The mean nearest-neighbour distance of Sc3InN4 (Pm-3m) as a function of pressure

At which pressure does the mean nearest-neighbour distance of Sc3InN4 (Pm-3m) come to 2.2247 Å, within 0.0030 Å? We answer this with LDA calculations in the unnamed plane-wave code. Calculations are available only at 0, 5, 10, 15 and 20 GPa.

Starting at 10 GPa, we obtain 2.2085 Å. The value so far is too low. Since pressure usually brings the atoms closer together, the next run used 0 GPa, which gave 2.2395 Å. The linear estimate from the last two runs places the target near 4.8 GPa. We run at 5 GPa, the closest available setting, and obtain 2.2233 Å. This value falls within the tolerance, and no further runs are needed.